The question is which share of W replaced by Ta brings the density of WN (WC type) to 15.786 g/cm³, within 0.070 g/cm³. It is answered by PBEsol calculations carried out with VASP. Runs are available at 0, 33.3, 66.7 and 100 % and at no intermediate or further settings.

The run at 66.7 % is the first and gives 15.563 g/cm³. Too low a value was obtained. With only one run the direction is unknown, so a second one is done at 33.3 %. It gives 15.913 g/cm³. Since 33.3 % and 66.7 % are neighbours and their results bracket 15.786 g/cm³ without either falling within the tolerance, no setting satisfies the search. The nearest result, 15.913 g/cm³, belongs to 33.3 %. By linear interpolation the target would be reached at about 45 %.